At which share of Co replaced by Ir does the density of Co3RuSi8 (Cmmm) reach 7.97 g/cm³, within 0.10 g/cm³? Calculations with MACE-MPA-0 in MACE 0.3.16 answer this. Only the settings 0, 33.3, 66.7 and 100 % are available for a run, and the search stays within them.

The first run, at 0 %, gives 5.16 g/cm³. The search starts at the end of the available range, but the value there is too low. As a result, every remaining candidate lies on one side, and 66.7 % comes next. It yields 7.16 g/cm³. From a straight line through the last two points, the target lies at about 94 %. The nearest setting, 100 %, gives 8.00 g/cm³. With this value inside the tolerance, no further run is needed.